Calculations with PBE in GPAW are used to find a biaxial strain in the (10-10) plane for Si2GeC (P3m1). At that setting, the in-plane stress should equal −2.00 GPa within 0.40 GPa. The choice of setting is limited. A run can be made at -2, -1, +1 and +2 % only.

The search starts at −2 %, which gives −4.41 GPa. So far the result is too low. It is known that more stretching needs more tensile stress. The search therefore moves to −1 %. The value there is −2.03 GPa. That value falls within the tolerance, and the search stops here.